**Search over strain along [001] under uniaxial stress for a chosen volume per atom in Ta2NbTe4Se2 (Cm)**

The volume per atom of Ta2NbTe4Se2 (Cm) is to be brought to 23.57 Å³, within 0.02 Å³, by adjusting the strain along [001] under uniaxial stress. Each setting is calculated with PBE+D3(BJ) using GPAW 26.7.0. Calculations are available only at the following settings: -1.5, -0.75, 0, +0.75 and +1.5 %.

The first run, at 0 %, gives 23.51 Å³. The next run uses +0.75 % and gives 23.61 Å³. This choice follows from the value so far being too low, since stretching a crystal usually gives it more volume. The target of 23.57 Å³ is bracketed by the neighbouring settings 0 % and +0.75 %, but neither result lies within the tolerance. The closest is +0.75 %, which gives 23.61 Å³. A linear interpolation between the two results suggests that the target would be reached at around +0.45 %. No setting is therefore selected.